Finding the strain along [010] under uniaxial stress that gives Si4GeC3 (Cm) the wanted transverse strain

We want to find the strain along [010] under uniaxial stress that brings the transverse strain of Si4GeC3 (Cm) to 0.209 %, within 0.030 %. The transverse strain is calculated with PBE, using VASP 6.6.1. Runs are possible at -1.5, -0.75, +0.75 and +1.5 % and at no other setting.

Starting at +1.5 %, the calculation gives -0.385 %. So far the result is too low. It is known that a crystal that is stretched in one direction usually shrinks across it, and this points to -0.75 % as the next setting. That run gives 0.113 %. The straight line through the last two points crosses the target at about -1.18 %. Running at -1.5 %, the closest available setting, gives 0.220 %. This meets the tolerance, and no further runs are needed.